Screening crystals of space group Cm that contain sulfur for a wanted effective hole mass

Here there are 11 crystals of space group Cm that contain sulfur, and the goal is the one whose effective hole mass comes to 0.45 mₑ, within 0.02 mₑ. Each candidate is calculated separately with r2SCAN, using VASP 6.6.1. Here is the minimum direct gap for each candidate, taken from earlier calculations:

| candidate | minimum direct gap (eV) |
|---|---|
| Zn5HgSe2S4 | 1.37 |
| MgZnCd2S4 | 2.16 |
| Ge5Te4S | 0.81 |
| Cd3Te2S | 0.71 |
| HgPb3Se2S2 | 1.31 |
| Zn2Cd3Se2S3 | 1.52 |
| Mg7Te5SeS | 2.72 |
| Ge2Bi2Te3S2 | 0.81 |
| ZnCd5S6 | 1.64 |
| Li2AsPS6 | 2.11 |
| Sc2Ge2Te4S | 1.28 |

What guides the choice is a trend in earlier results for crystals of space group Cm that contain sulfur: where the minimum direct gap is larger, the effective hole mass is mostly larger too.

The first candidate is Cd3Te2S, with an effective hole mass of 0.23 mₑ.

Since that is too low, HgPb3Se2S2, with a larger minimum direct gap of 1.31 eV, is next. Result: 0.46 mₑ.

That matches the target of 0.45 mₑ, so this is the crystal the search was after.